## Finding a target density among crystals that contain oxygen

Among 12 crystals that contain oxygen, we look for one whose density is 3.69 g/cm³, to within 0.20 g/cm³. Each candidate is calculated separately with PBE, using VASP.

The table below lists the mean atomic mass of each candidate, which is already known.

```
candidate   structure  mean atomic mass (u)
CaHf2PbO6       I-42m                 70.03
CoPbSO           Cmcm                 78.55
SiGeO4       I4_1/amd                 27.45
Li2TaCo3O8       R-3m                 35.69
Al2GaInO6          R3                 33.45
TaSn2SbO6        I4/m                 63.61
TiSiO4         C222_1                 23.32
Ca3ZrSn2O9       Cmmm                 39.52
Na2NiO2          Immm                 27.33
NbPb2BiO6      P4/mmm                 81.23
ScBi3O6            R3                 76.79
Sr2PtSO6         I4/m                 49.84
```

To choose among the candidates, we use a trend seen in earlier results for crystals that contain oxygen: those with a higher mean atomic mass mostly show a higher density.

1. We begin with CaHf2PbO6, which gives 8.55 g/cm³.
2. This is too high, so we turn to a crystal with a lower mean atomic mass: TiSiO4, whose mean atomic mass is 23.32 u. It gives 1.99 g/cm³.
3. A linear estimate gives a mean atomic mass of about 35.42 u. Among the remaining candidates, Li2TaCo3O8 comes closest at 35.69 u. It gives 5.99 g/cm³.
4. From a linear estimate based on the last two runs, the target should lie at a mean atomic mass near 28.58 u. The closest candidate left is SiGeO4, with 27.45 u. Its result is 4.78 g/cm³.
5. That lies above the target, so we look for a lower mean atomic mass. The choice is Na2NiO2, whose mean atomic mass is 27.33 u, and the result is 3.58 g/cm³.

This is close enough to the target, so we have found the crystal in question.